## Tuning the c-axis Drude plasma energy of Ru (hcp) by biaxial strain in the (0001) plane

At which biaxial strain in the (0001) plane does the c-axis Drude plasma energy of Ru (hcp) reach 9.30 eV, within 0.02 eV? Calculations with PBEsol in the unnamed code answer this. Calculations can be done for 0, +1, +2 and +3 % and for no other setting.

The first run, at 0 %, gives 9.55 eV.

The first run sat at the edge of the available settings. Its value came out too high. All remaining candidates lie on one side, and +1 % is next. It yields 9.44 eV.

A linear estimate from the last two runs points to about +2.3 %. We run at +2 %, the closest setting available. The result is 9.30 eV.

This result meets the target. The search stops after three runs.

Here are the runs described above, listed in the order made.

| strain (%) | c-axis Drude plasma energy (eV) |
|---|---|
| 0 | 9.55 |
| 1 | 9.44 |
| 2 | 9.30 |